Finding the biaxial strain in the (111) plane that gives TiZnIr2 (Heusler) a chosen mean nearest-neighbour distance

The question for TiZnIr2 (Heusler) is at which biaxial strain in the (111) plane its mean nearest-neighbour distance reaches 2.5854 Å, within 0.0030 Å. We answer it with PET-OMAD-S calculations in UPET. We cannot choose the setting freely, because runs are possible only at -2.4, -1.6, -0.8 and 0 %.

We start at -2.4 % and obtain 2.5698 Å. Our current result is too low. We know from physics that stretching a crystal usually moves its atoms apart. This points to -0.8 % as the next setting, and the calculation gives 2.6033 Å. From a straight line through the two latest points, the target should lie near -1.65 %. The closest setting available, -1.6 %, yields 2.5865 Å. This is within the tolerance of the target, so the search ends here.